## Searching crystals that contain indium for a chosen effective electron mass

The task is to find, among 12 crystals that contain indium, a crystal whose effective electron mass is 0.211 mₑ, to within 0.030 mₑ. Each candidate is calculated in turn with LDA in VASP 6.6.1. The table below lists the minimum direct gap of each candidate, taken from earlier calculations.

| candidate | structure | minimum direct gap (eV) |
|---|---|---|
| Al3InO6 | C2/m | 3.509 |
| Al2In2SbAs3 | Pm | 0.381 |
| AlIn3O6 | R-3 | 1.857 |
| Cs2In2Br3F3 | R3m | 2.792 |
| Ga3InSe3S | P3m1 | 0.772 |
| Al5InN6 | R3 | 3.106 |
| MgZrInIr | F-43m | 1.318 |
| Li2InCl5 | I4/m | 2.776 |
| YSc2InN4 | I4/mmm | 0.533 |
| Li5InTeN2 | P4/mmm | 0.941 |
| AlGaIn2O6 | P-6m2 | 2.378 |
| Lu2GaInO6 | P-6m2 | 2.327 |

For crystals that contain indium, a larger minimum direct gap has mostly gone together with a larger effective electron mass in earlier results. We use this to decide which candidate to try. We begin with Li2InCl5. Its effective electron mass comes out as 0.872 mₑ. This is too high, so a crystal with a smaller minimum direct gap comes next: Al2In2SbAs3, with 0.381 eV. It gives 0.041 mₑ. A straight line through the last two results puts the target at a minimum direct gap of about 0.871 eV. Of the remaining candidates, Li5InTeN2 comes nearest, with 0.941 eV, and gives 0.223 mₑ. With this result the search ends: this crystal is the one that was looked for.